Which biaxial strain in the (001) plane gives AgHgAsS3 (Cc) an effective hole mass of 1.36 mₑ? A deviation of up to 0.01 mₑ is accepted. The effective hole mass is calculated with mBJ in VASP. All crystal structures had been relaxed with PBE before these calculations. The available settings are -1, -0.5, 0, +0.5 and +1 %. No others can be computed.

At −1 %, the result is 1.30 mₑ. The result is too low, and the first run sat at the edge of the range. So only one direction is left. Running −0.5 % gives 1.32 mₑ. The linear estimate from the last two runs is about +0.50 %. We take +0.5 %, the nearest available, and obtain 1.36 mₑ. This is within the tolerance. The search ends.